To establish the pressure at which the volume per atom of AlGaAsP (Pmm2) equaled 21.36 Å³ to within 0.06 Å³, a series of GFN1-xTB calculations was run in tblite. Only the settings 0, 1.5, 3 and 4.5 GPa were available for the calculations.

A first calculation was performed at 0 GPa and yielded 22.21 Å³. It is known that pressure lowers the volume per atom. As the current value was too high, 3 GPa was tried next and yielded 21.32 Å³. The target was met at 3 GPa, with 21.32 Å³, after two runs. Exactly 21.36 Å³ would be reached at about 2.87 GPa, as estimated by interpolation between the runs.